**Selecting from crystals of space group Pmn2_1 on the basis of transverse speed of sound**

This study searches 12 crystals of space group Pmn2_1 for a transverse speed of sound of 3.8 km/s within 0.1 km/s. Each candidate is evaluated in turn with PET-OMAD-S as implemented in UPET 0.3.1. The table below lists the previously known mean atomic mass of each candidate.

\begin{tabular}{lr}
\hline
candidate & mean atomic mass (u) \\
\hline
Hf2TiNbN4 & 69.2 \\
Ge7C & 65.1 \\
Si2Ge3Sn & 65.5 \\
TiWO5 & 44.5 \\
InCuAg2 & 98.5 \\
Ta2Nb2TeC2S & 91.4 \\
Pt2SiGe & 122.7 \\
Cd2SeS & 84.0 \\
Ga2AsP & 61.3 \\
InAlN2 & 42.5 \\
Al2AsP & 40.0 \\
PtIrSi2 & 110.9 \\
\hline
\end{tabular}

Among crystals of space group Pmn2_1, previous calculations show that a higher mean atomic mass generally accompanies a lower transverse speed of sound. The selection is informed by this correlation. The first candidate, Ge7C, gives a transverse speed of sound of 2.8 km/s. Since the result lies below the target, the next candidate should have a lower mean atomic mass. The choice is InAlN2 (42.5 u), giving 3.9 km/s. The result agrees with 3.8 km/s within the tolerance, so this crystal is the one sought.